Finding a crystal with a given effective electron mass among crystals that contain zinc

The task is to pick, from 13 crystals that contain zinc, one with an effective electron mass of 1.338 mₑ, allowing 0.010 mₑ either way. The effective electron mass of each candidate is calculated with LDA in the unnamed code, one at a time.

We begin with what earlier calculations tell us: the minimum direct gap of every candidate, shown in the table below.

<table>
<tr><th>candidate</th><th>minimum direct gap (eV)</th></tr>
<tr><td>MgZn3Cd2Se6 (P31m)</td><td>0.99</td></tr>
<tr><td>Zn6SnO8 (Fm-3m)</td><td>1.22</td></tr>
<tr><td>Zn3BeCd4S8 (Pm)</td><td>1.48</td></tr>
<tr><td>Zn6TeSe3S2 (P3m1)</td><td>0.30</td></tr>
<tr><td>ZnO (wurtzite)</td><td>0.80</td></tr>
<tr><td>MgZn3Hg2Se6 (P31m)</td><td>0.48</td></tr>
<tr><td>Mg2ZnCdO4 (P3m1)</td><td>0.99</td></tr>
<tr><td>ZnIn2SiO6 (I4/m)</td><td>1.06</td></tr>
<tr><td>Zn3BeCd4Te8 (Pm)</td><td>0.94</td></tr>
<tr><td>Sc2ZnSiO6 (I4/m)</td><td>2.21</td></tr>
<tr><td>Cs2ZnPbBr6 (Pmm2)</td><td>1.90</td></tr>
<tr><td>Zn2HgSeS2 (Cm)</td><td>0.69</td></tr>
<tr><td>MgZn3Pb2Se6 (P31m)</td><td>0.55</td></tr>
</table>

Our choice was guided by earlier results for crystals that contain zinc, which show that those with a larger minimum direct gap mostly also have a larger effective electron mass. Our first choice is ZnIn2SiO6, with a calculated effective electron mass of 0.305 mₑ. We need to bring the value up, so the next crystal should have a larger minimum direct gap. We pick Sc2ZnSiO6 (2.21 eV) and get 1.332 mₑ. This crystal fulfils the target of 1.338 mₑ. It is the one we were looking for, found after two runs.